This search looked for a crystal among 11 crystals that contain selenium with an effective electron mass of 0.865 mₑ, within 0.030 mₑ. The effective electron mass was computed one candidate at a time, with vdW-DF-cx in SIESTA. The following table gives the minimum direct gap of the candidates, which had been calculated earlier.

| candidate | minimum direct gap (eV) |
|---|---|
| Bi4SeS5 (P2_1/m) | 0.97 |
| Mg3Zn4Se4S3 (Imm2) | 1.93 |
| Se2C (Pnma) | 2.36 |
| Mg2Cd3Hg3Se8 (P222) | 0.51 |
| Zn6Se5S (P3m1) | 1.41 |
| MgZn3Se4 (P3m1) | 1.51 |
| Mg5Zn3Se7S (R3m) | 1.70 |
| Hf3Se2S4 (P3m1) | 1.32 |
| MoTeSe (P6_3mc) | 1.23 |
| MgZnSe2 (R-3m) | 0.91 |
| Cd4TeSe3 (Cm) | 0.47 |

The choice was guided by earlier results for crystals that contain selenium, in which a larger minimum direct gap was mostly found together with a larger effective electron mass. First, Se2C was calculated, giving an effective electron mass of 1.539 mₑ. Since the result was above the target, I moved to a smaller minimum direct gap and took Zn6Se5S (1.41 eV). This gave 0.110 mₑ. A linear estimate based on the last two results gave a minimum direct gap of about 1.91 eV. The closest remaining candidate, Mg3Zn4Se4S3 at 1.93 eV, gave 0.161 mₑ. After three runs, the search ended without a match. Based on the results so far and the rule that guided the search, the wanted crystal should have had a minimum direct gap between 1.93 eV and 2.36 eV, but none of the untried candidates fell in that range. The closest result was that of Se2C, at 1.539 mₑ.